The task is to find, among 13 crystals that contain hafnium, the one with a longitudinal speed of sound of 5.660 km/s within 0.100 km/s. Calculations with PET-OMat-S+D3(BJ) in UPET treat the candidates one by one. Each candidate already has a calculated mean nearest-neighbour distance from earlier work, listed here:

```
candidate        structure  mean nearest-neighbour distance (Å)
Hf5GeN8                 Pm                               1.9994
HfNiSi        half-Heusler                               2.4745
HfSO                 P2_13                               2.2361
Hf2InPt2Sb           I-42d                               2.7226
Hf3Si3As8               C2                               2.4663
HfTi2VO8                Cm                               1.8767
Hf3VO8                  Cm                               1.9429
Hf3Si6Ge3N16            P1                               1.7727
BaHfFe2O6               R3                               2.0580
Hf2AgIrSn2             R3m                               2.6969
Hf3Si3P8                C2                               2.3357
HfPtSi        half-Heusler                               2.6151
HfPtGe        half-Heusler                               2.6506
```

Among crystals that contain hafnium, a larger mean nearest-neighbour distance mostly goes with a lower longitudinal speed of sound, according to earlier results. The search uses this to choose candidates. The first result, for Hf5GeN8, is 4.870 km/s. That is too low, so the next candidate has a smaller mean nearest-neighbour distance: HfTi2VO8, with a mean nearest-neighbour distance of 1.8767 Å. It gives 6.865 km/s. A straight line through the last two results reaches the target at a mean nearest-neighbour distance near 1.9508 Å. Nearest among those left is Hf3VO8 (1.9429 Å), with a result of 5.639 km/s. With this match, the search concludes after three runs.